Using UPET 0.3.1 with PET-OMAD-S, we determined which share of Al replaced by Cu brings the volume per atom of TiAl (P4/mmm) to 14.7 Å³, allowing a deviation of 0.1 Å³. Runs are available at 0, 25, 50, 75 and 100 % and at no other settings.

The first run, at 75 %, gives 14.2 Å³. The result is under the target. A second calculation at 50 %, performed to find out which direction to follow, gives 14.7 Å³. With the target of 14.7 Å³ now matched within the tolerance, the search ends after two runs.